# The volume per atom of Si3Ge3Sn2 (Pm) as a function of biaxial strain in the (001) plane

The task is to find the biaxial strain in the (001) plane that brings the volume per atom of Si3Ge3Sn2 (Pm) to 25.0 Å³ within 0.1 Å³. To this end, calculations were performed with r2SCAN in VASP. Only the settings -2.4, -1.2, 0, +1.2 and +2.4 % are open to calculation in the present work.

The initial run was made at 0 % and produced 24.6 Å³. It is established that stretching a crystal usually gives it more volume. Given that the value so far is too low, the next setting to examine is +2.4 %, and its result is 25.5 Å³. A straight line through the last two runs reaches the target at about +1.1 %. The nearest available setting is +1.2 %, which gave 25.0 Å³. The tolerance is met, and the search is accordingly closed.

For reference, all runs reported so far are summarised in the table below, in order of execution.

```
strain (%)  volume per atom (Å³)
0                           24.6
2.4                         25.5
1.2                         25.0
```